Searching films with (11-20) faces that contain oxygen for a target electron affinity

Among 8 films with (11-20) faces that contain oxygen, we seek one with an electron affinity of 2.7 eV within 0.1 eV. The calculations use AM05 as implemented in SIESTA 5.4.2, one candidate at a time. Structural relaxation preceded these calculations and used PBEsol.

The following table lists the band gap of every candidate from earlier calculations.

```
candidate         crystal structure    film  band gap (eV)
LuYO3(11-20)               P6_3/mmc   7.3 Å            2.9
InAgGe2O6(11-20)                R-3   7.8 Å            1.0
CdAs2O6(11-20)                P-31m   7.3 Å            1.5
Li2TaNbO6(11-20)                R-3   5.2 Å            3.3
InGaZnO4(11-20)                 R3m   6.6 Å            1.7
CdSnO3(11-20)                   R-3   8.2 Å            1.2
Al2O3(11-20)                    R3m   6.0 Å            4.0
NbCuO3(11-20)                  R-3c  10.3 Å            0.9
```

Earlier results for films with (11-20) faces that contain oxygen show that a larger band gap mostly goes with a smaller electron affinity. This trend guides the choice of candidates.

We start with CdAs2O6(11-20), which gives 5.9 eV. Since the value is above the target, we try Al2O3(11-20), with a larger band gap of 4.0 eV. This gives 2.7 eV. It matches 2.7 eV within the tolerance. The search ends after two runs.